**Selection from crystals that contain tin by minimum direct gap**

A crystal with a minimum direct gap of 0.86 eV, within 0.09 eV, was sought among 14 crystals that contain tin. The minimum direct gap was calculated for one candidate after another with MS2 in VASP. The crystal structures had been relaxed with r2SCAN before these calculations were made.

The mean atomic mass is already known for every candidate and is listed below:

<table>
<tr><th>candidate</th><th>structure</th><th>mean atomic mass (u)</th></tr>
<tr><td>Ba2TiSnO6</td><td>P4/mmm</td><td>54</td></tr>
<tr><td>ZnCdSnO4</td><td>Pmma</td><td>51</td></tr>
<tr><td>SiGeSn2O8</td><td>I-4</td><td>39</td></tr>
<tr><td>HfSnS4</td><td>Imma</td><td>71</td></tr>
<tr><td>RbSn2N3O12</td><td>R-3</td><td>31</td></tr>
<tr><td>SiSn</td><td>wurtzite</td><td>73</td></tr>
<tr><td>SnO2</td><td>P3_221</td><td>50</td></tr>
<tr><td>BaSn2PbO6</td><td>P4/mmm</td><td>68</td></tr>
<tr><td>Sr2SnPbO6</td><td>Fm-3m</td><td>60</td></tr>
<tr><td>SnS2</td><td>I-42d</td><td>61</td></tr>
<tr><td>Sr2Sn</td><td>Pnma</td><td>98</td></tr>
<tr><td>Ga2SnTe</td><td>I-42d</td><td>96</td></tr>
<tr><td>GeSnO4</td><td>I4_1/a</td><td>43</td></tr>
<tr><td>MnSnO3</td><td>R-3</td><td>44</td></tr>
</table>

For crystals that contain tin, a higher mean atomic mass has been found in earlier results to go mostly with a smaller minimum direct gap. The choice was guided by this.

First, Ga2SnTe was calculated, with a result of 0.15 eV.

To bring the result up, SiSn was taken next, as its mean atomic mass of 73 u is lower. It gave 0.64 eV.

The last two results, joined by a straight line, reach the target at a mean atomic mass of about 63 u. The candidate nearest to this, SnS2 (61 u), gave 2.43 eV.

By a linear estimate through the last two results, the target lies at a mean atomic mass of about 72 u. Among the remaining candidates, HfSnS4 is closest, at 71 u, and gave 0.77 eV.

The tolerance is met, so this is the crystal that was being looked for.